## Finding the strain along [0001] under uniaxial stress at which Ru6WMo (P-6m2) reaches a target density

For Ru6WMo (P-6m2), the strain along [0001] under uniaxial stress giving a density of 13.313 g/cm³ within 0.010 g/cm³ is located with PET-OMAD-S calculations in UPET. Calculations are available only at -2, -1, 0, +1 and +2 %.

The first run, at −2 %, gives 13.440 g/cm³. As stretching a crystal usually lowers its density and the result so far is too high, the search moves to 0 %, giving 13.318 g/cm³. The result matches the target of 13.313 g/cm³ within tolerance, and no further runs are needed.